A target density of 5.109 g/cm³ for NbWSn2S8 (Cm), within 0.005 g/cm³, is approached by varying the strain along [100] under uniaxial stress, with each run computed using PBE+D3(BJ) in VASP. Runs could be performed at 0, +1, +2 and +3 % only.

An initial run at 0 % yields 5.199 g/cm³. The current value was too high. Given that stretching a crystal usually lowers its density, a run at +1 % was carried out, and 5.168 g/cm³ was found. The target is estimated at roughly +2.9 % by a straight line through the last two points. The calculation is performed at the nearest available setting, +3 %, giving 5.106 g/cm³. The result falls within the tolerance, and the search was terminated at this point.